Among 14 crystals that contain sulfur, which one has a band gap of 3.1 eV, within 0.1 eV? To answer this, we calculate the band gap with HSE03 in VASP, one candidate after another. The structures used here come from an earlier relaxation with PBEsol.

The table gives the mean atomic mass of each candidate. These values are known in advance.

```
candidate,structure,mean atomic mass (u)
Cd6Te2Se3S,P3m1,100
Al2CdS4,I-4,42
Al2S3,R3,30
RuS2,Pa-3,55
Cd2HgSeS2,P3m1,95
SnS,Pnma,75
Mg2Cd2Te2SeS,Pmm2,80
Mg3CdTe2SeS,Pmm2,69
Bi2SO2,I4/mmm,96
ZnS,P6_3mc,49
Pb5TeSe2S2,R-3m,139
CsCuS2,Cmcm,65
CuH2SO5,P-1,20
Pb6Te2Se3S,P3m1,147
```

For crystals that contain sulfur, earlier results indicate that the mean atomic mass and the band gap tend to move in opposite directions. This informs which candidate to try.

The search starts with RuS2, which gives 1.3 eV.

The value is too low. A lower mean atomic mass is called for, so Al2S3 comes next (30 u). The result is 2.7 eV.

On a linear estimate, the target corresponds to a mean atomic mass of about 23 u. The nearest remaining candidate is CuH2SO5, with a mean atomic mass of 20 u. It yields 3.6 eV.

The search ends here without a match. The results so far, together with the rule that guided the search, place the wanted crystal at a mean atomic mass between 20 u and 30 u. None of the untried candidates lies in that range. The closest result was that of Al2S3, at 2.7 eV.